## Screening crystals of three elements by longitudinal speed of sound

We want to find, among 10 crystals of three elements, a crystal whose longitudinal speed of sound is 3.21 km/s, allowing 0.20 km/s. The longitudinal speed of sound is calculated for one candidate after another with PBE in VASP.

The table below gives the mean nearest-neighbour distance of the candidates, as found in earlier calculations.

```
candidate     structure  mean nearest-neighbour distance (Å)
SiGeO4             Cmmm                                 1.82
NaAuHg            P-6m2                                 2.99
Zn6Se5S              Cm                                 2.44
K4SeS            P4/mmm                                 3.28
Al2InP3          Cmc2_1                                 2.41
RhIrO4             Cmmm                                 1.97
ZnBe3Se4          P-43m                                 2.29
ZrWN               P3m1                                 2.18
ZrPtGe     half-Heusler                                 2.69
InAlN2           P4/mmm                                 2.22
```

In earlier results for crystals of three elements, the mean nearest-neighbour distance and the longitudinal speed of sound mostly move in opposite directions: a larger mean nearest-neighbour distance tends to come with a lower longitudinal speed of sound. This informs which candidate we take.

The search begins with Al2InP3, whose longitudinal speed of sound turns out to be 6.32 km/s. The result exceeds the target. Next comes NaAuHg, with a larger mean nearest-neighbour distance of 2.99 Å, and it gives 2.04 km/s. From a linear estimate based on the last two results, the target lies at a mean nearest-neighbour distance of about 2.83 Å. The nearest remaining candidate, ZrPtGe with 2.69 Å, gives 4.74 km/s. The search closes here without finding the crystal. From what we have computed, and from the rule that steered us, its mean nearest-neighbour distance ought to lie between 2.69 Å and 2.99 Å. There is, however, no remaining candidate in that range. Of everything tried, NaAuHg came closest, with 2.04 km/s.